Which of 10 crystals of space group Imm2 has a Debye temperature of 216 K, within 20 K? We calculated the Debye temperature one candidate at a time with PET-OMat-S in UPET.

The mean nearest-neighbour distance of every candidate is available from earlier calculations and is collected here.

| candidate | mean nearest-neighbour distance (Å) |
|---|---|
| HfMoN2 | 2.22 |
| HfWN2 | 2.22 |
| MgCdHg3Te5 | 2.86 |
| In3Sb2P | 2.69 |
| HfCrN2 | 2.13 |
| Nb3CrN4 | 2.17 |
| AlWN2 | 2.12 |
| Si3GeSn2 | 2.52 |
| Hg5Te3Se2 | 2.76 |
| LaNdAl2Si2 | 2.71 |

In earlier results for crystals of space group Imm2, the Debye temperature was mostly lower where the mean nearest-neighbour distance was larger. The search uses this as a guide.

A first calculation for HfCrN2 yields a Debye temperature of 538 K. This is too high, so we turned to a crystal with a larger mean nearest-neighbour distance: Si3GeSn2, whose mean nearest-neighbour distance is 2.52 Å, gives 293 K. A linear estimate from the last two results points to a mean nearest-neighbour distance of about 2.64 Å. Among those left, In3Sb2P (2.69 Å) is closest, with a result of 213 K. With this the target of 216 K is met within the tolerance, and this crystal is the answer.